Find one of 12 crystals of three elements whose formation energy is -0.796 eV/atom, within 0.100 eV/atom. You compute the candidates one after another using PBE+U in VASP.

For each candidate you already know the mean atomic mass, as listed here.

```
candidate,structure,mean atomic mass (u)
BaCr2F10,Fmm2,33
SrV3O8,P2_1/m,31
Na4Mn2O5,Fddd,26
GdTl9Te6,I4/m,173
Gd2MgNi2,P4/mbm,91
V2SnO5,Cmc2_1,38
VAuO2,Ama2,70
Eu2In16Ni7,Cmmm,102
EuRh3Ge7,R-3c,88
TlNiO3,Pnma,62
GdFe4C4,P4_2/n,48
V2Rh4O9,Pbam,44
```

The choice follows a trend from earlier results for crystals of three elements. Where the mean atomic mass is higher, the formation energy is mostly higher as well. You start with Na4Mn2O5, which gives -1.891 eV/atom. Since the value falls short of the target, VAuO2 comes next, with a higher mean atomic mass of 70 u. It gives -1.701 eV/atom. To raise the value, you take Eu2In16Ni7, with a higher mean atomic mass (102 u), and obtain -0.188 eV/atom. A straight line through the last two results puts the target at a mean atomic mass of about 89 u. Of the candidates left, EuRh3Ge7 comes nearest with 88 u, and it gives -0.467 eV/atom. None of the untried candidates has a mean atomic mass between 70 u and 88 u, the range that the results and the search rule point to. The search therefore ends without a match after four runs. The closest value comes from EuRh3Ge7: -0.467 eV/atom.